Finding the pressure at which TaSO (Cmmm) reaches a wanted change in volume per atom

At which pressure does the change in volume per atom of TaSO (Cmmm) reach -1.11 %, within 0.20 %? We answer this with PBE calculations in CP2K. Runs can be performed at 2, 4, 6 and 8 GPa, but not at any intermediate setting.

The first calculation, at 6 GPa, yields -3.23 %. This is too low, and one run does not show which way to go, so we try 4 GPa, which gives -2.22 %. By a linear estimate the target lies near 1.8 GPa. The nearest setting we can use is 2 GPa, which gives -1.15 %. That result meets the target of -1.11 % within the tolerance, and we stop after three runs.